# Screening crystals that contain indium for a target effective electron mass

The search looked for an effective electron mass of 0.53 mₑ, within 0.01 mₑ, among 10 crystals that contain indium. Each candidate was calculated in turn in GPAW at the LDA level. The crystal structures had been relaxed with PBEsol before these calculations.

Below, each candidate is listed with its band gap, taken from earlier calculations.

| candidate | structure | band gap (eV) |
|---|---|---|
| Ga2In2AsP3 | Amm2 | 0.48 |
| AlGa2In3P6 | C222 | 1.09 |
| ScInO3 | R3m | 2.23 |
| InAlSb2 | P-4m2 | 0.36 |
| RbInTe2 | I4/mcm | 0.94 |
| Al2GaInO6 | Cm | 2.58 |
| LiInO2 | R-3m | 2.31 |
| VIn2PO8 | Amm2 | 2.74 |
| AlGaIn2O6 | P-6m2 | 1.77 |
| Ga4InP5 | I-4 | 1.44 |

Earlier results for crystals that contain indium showed that those with a larger band gap mostly had a larger effective electron mass, and this guided the choice of candidates.

The calculation for AlGa2In3P6, the starting candidate, gave 0.10 mₑ. Since the value fell short of the target, the next candidate was VIn2PO8, with a larger band gap of 2.74 eV. Its result was 0.53 mₑ. The crystal therefore met the requirement, and the search stopped here.